Here we look for a crystal among 13 crystals that contain tungsten with a formation energy of -0.360 eV/atom, within 0.030 eV/atom, calculating the formation energy with r2SCAN+D3(BJ) in GPAW candidate by candidate.

For each candidate, the mean nearest-neighbour distance is known from earlier calculations:

\begin{tabular}{lrr}
\hline
candidate & structure & mean nearest-neighbour distance (Å) \\
\hline
WTeSe & Pm & 2.59 \\
TiWSe2S2 & P3m1 & 2.46 \\
WMoSe3S & P3m1 & 2.49 \\
W3MoSeS7 & P3m1 & 2.41 \\
WMoSe4 & Pmma & 2.52 \\
W2Te3Se & Pm & 2.67 \\
TaWSe3S & P3m1 & 2.52 \\
WMoSeS3 & P3m1 & 2.42 \\
NbWSe2S2 & Pm & 2.46 \\
W4TeSe4S3 & P3m1 & 2.50 \\
ReWMo2P4I4 & Pm & 2.50 \\
ReWMoS6 & Cm & 2.38 \\
NbW2MoS8 & Pmm2 & 2.41 \\
\hline
\end{tabular}

Among crystals that contain tungsten, a larger mean nearest-neighbour distance has mostly gone with a higher formation energy in earlier results. That is a useful guide for picking the next candidate.

The first candidate is WMoSeS3, and its formation energy comes out as -0.939 eV/atom. That is too low, so the next candidate has a larger mean nearest-neighbour distance: WTeSe, with 2.59 Å. It gives -0.355 eV/atom. This crystal is within the tolerance, and the search is complete.